A crystal with a maximum gap near the Fermi level of 0.51 eV, within 0.03 eV, is sought among 12 point defects in crystals that contain gallium. One candidate at a time is calculated with PBE+D3(BJ) in VASP 6.6.1.

We list the change in volume per atom of the candidates in the table below. The values are taken from earlier calculations.

```
candidate    crystal structure                                                                defect  change in volume (%)
GaInS2                  P6_3mc                    12.5% Si, +1.5% biaxial strain in the (0001) plane                  -0.5
GaIn3S4                   P3m1                                                              6.25% Cl                   0.4
Ga2In6Se5S3               P3m1                                                              5.56% Pb                   0.9
GaAlAs2                  P-4m2                                            Cd-doped, cell of 32 atoms                   1.2
GaSe                  P6_3/mmc                                            Sb-doped, cell of 32 atoms                   0.6
GaInTeSe                   R3m  Br-doped, −2.4% biaxial strain in the (0001) plane, cell of 28 atoms                   0.0
Ga2InSe3                  P3m1                                             I-doped, cell of 36 atoms                   1.8
GaInSe2                    R3m                                            Zn-doped, cell of 28 atoms                  -2.0
GaIn3Te2Se2               P3m1                                            Al-doped, cell of 32 atoms                  -1.0
Ga3P3H2                    R3m                                            As-doped, cell of 32 atoms                   1.0
Ga4In4Se7S                P3m1                                                                25% Zn                  -2.7
GaInSeS                    R3m                                             I-doped, cell of 28 atoms                   2.3
```

Among point defects in crystals that contain gallium, a larger change in volume per atom mostly goes with a larger maximum gap near the Fermi level. This is known from earlier results. We use it to choose the next candidate.

1. For Br-doped GaInTeSe, the first candidate, the maximum gap near the Fermi level is 0.80 eV.
2. The value lies above the target. The next choice is Al-doped GaIn3Te2Se2, with a smaller change in volume per atom of -1.0 %. It gives 0.24 eV.
3. A linear estimate from the last two results places the target near a change in volume per atom of -0.5 %. The closest remaining candidate is GaInS2 with 12.5% Si, at -0.5 %, which gives 0.50 eV.

The result agrees with the target of 0.51 eV within the tolerance. This crystal is the one looked for.